Aim: among 12 crystals that contain germanium, find one with a band gap of 0.756 eV, within 0.100 eV. Candidates are calculated one by one with r2SCAN+rVV10 in the unnamed plane-wave code. The mean atomic mass of each candidate is already known and is listed below.

```
candidate,mean atomic mass (u)
MgZrGe2O5 (P3m1),37.86
MnCd2Re5Ge4 (Cmmm),125.11
GeSnO3 (R32),47.87
GaNi4Ge3 (Im-3m),65.30
PdPtSiGe (Pmn2_1),100.55
TiGe2O6 (C222),32.12
Zr3TiNi4Ge4 (P-43m),70.57
Ge4SeS3 (Pm),58.21
Co7PtSiGe7 (Cm),71.51
GePS3 (Pc),39.96
Zr2TiGeO8 (I-4),35.91
PtRu3Si3Ge (Pm),81.90
```

Among crystals that contain germanium, a higher mean atomic mass has mostly gone with a smaller band gap in earlier results. The search uses this as a guide, within crystals that contain germanium.

1. Starting with PtRu3Si3Ge, the result is 0.000 eV.
2. The result falls short. Choosing a lower mean atomic mass leads to Zr3TiNi4Ge4 (70.57 u), which gives 0.782 eV.

The crystal matches the target of 0.756 eV, so no further crystals need checking.